# Search of crystals that contain magnesium for a wanted Debye temperature

A crystal with a Debye temperature of 515.29 K, within 20.00 K, was sought among 14 crystals that contain magnesium. The Debye temperature was calculated for one candidate after another with LDA in VASP 6.6.1.

The following table lists the mean atomic mass of each candidate, as already known:

```
candidate              mean atomic mass (u)
SrMgO2 (R-3m)                            36
MgZnSi2O6 (R3)                           24
Mg2GaAgTe4 (I-42m)                       92
Mg2SeS (R3m)                             40
Mg2Si (antifluorite)                     26
MgSiO3 (C2/m)                            20
MgP2O6 (C2/m)                            20
Y3Mg2Tl (P-3m1)                          87
MgHgSe2 (P-4m2)                          96
MgB2 (P6/mmm)                            15
MgNiSb (half-Heusler)                    68
Mg2Sn (antifluorite)                     56
Mg4HgO5 (Immm)                           38
MgZnTe2 (R3m)                            86
```

Among crystals that contain magnesium, earlier results indicate that the Debye temperature is mostly lower where the mean atomic mass is higher. This served as a guide in the search.

1. The first candidate taken was Mg2Si, and its Debye temperature came out as 574.42 K.
2. The result exceeded the target, and SrMgO2, whose mean atomic mass was 36 u, was chosen for its higher mean atomic mass. It gave 528.12 K.

The target of 515.29 K is met within the tolerance, so this crystal is the one that was sought.